We search 12 crystals of space group C2/c for a formation energy of -0.61 eV/atom. The tolerance is 0.09 eV/atom. Candidates are calculated one at a time with PBEsol in Quantum ESPRESSO 7.5. The candidates and their known mean atomic mass:

```
candidate  mean atomic mass (u)
CuS                        47.8
Fe4B3                      36.5
CaCoSi2O6                  25.1
AlCuSi2O6                  24.3
Sc2InN3                    41.1
SrC2S2N2                   29.1
CaTiCl5                    37.9
LiAuO2                     59.0
AlCuW2O8                   48.9
FeAs4                      71.1
Ba2TeO5                    60.3
CuAu2                     152.5
```

The trend holds within crystals of space group C2/c. Earlier results link a higher mean atomic mass to a higher formation energy in most cases. So the mean atomic mass guides the choice.

Starting with Ba2TeO5, we obtain -2.08 eV/atom.

Too low. The next choice is CuAu2, whose mean atomic mass is higher, at 152.5 u. Its result is -0.02 eV/atom.

The last result is too high. So the next candidate has a lower mean atomic mass: FeAs4, at 71.1 u. It gives -0.13 eV/atom.

The search ends here without a match. From the results so far and the rule that guided the search, the wanted crystal should have a mean atomic mass between 60.3 u and 71.1 u. None of the untried candidates has a mean atomic mass in that range. The closest result was that of FeAs4, at -0.13 eV/atom.